To find the pressure at which CSO (R3m) has a minimum direct gap of 5.85 eV (within 0.03 eV), I did a series of HSE06+D3 runs with VASP. I should mention that I'm limited to 0, 1, 2 and 3 GPa, and runs at any other setting aren't possible.

To begin with I did a run at 0 GPa and got 6.37 eV. The first run used a setting at one end of the range, and its result was too high. That leaves only the settings on one side, so I tried 2 GPa next, which gave 6.01 eV. Going by a straight line through the two most recent runs, the target should lie near 2.9 GPa. I used the nearest available setting, 3 GPa, which gave 5.86 eV. So 3 GPa does the job, giving 5.86 eV against the target of 5.85 eV, and it took three runs.